**Finding the biaxial strain in the (0001) plane at which Cs3Sb2I9 (P-3m1) reaches a given density**

Question: which biaxial strain in the (0001) plane gives Cs3Sb2I9 (P-3m1) a density of 4.29 g/cm³, to within 0.01 g/cm³? Runs with VASP 6.6.1 at the PBE level settle it. Runs are available only at 0, +0.8, +1.6 and +2.4 %.

The first run, at +0.8 %, gives 4.24 g/cm³. The current value is too low. Stretching a crystal usually lowers its density, so 0 % is the next choice, and it gives 4.28 g/cm³. The target, 4.29 g/cm³, is met within tolerance, and the search ends.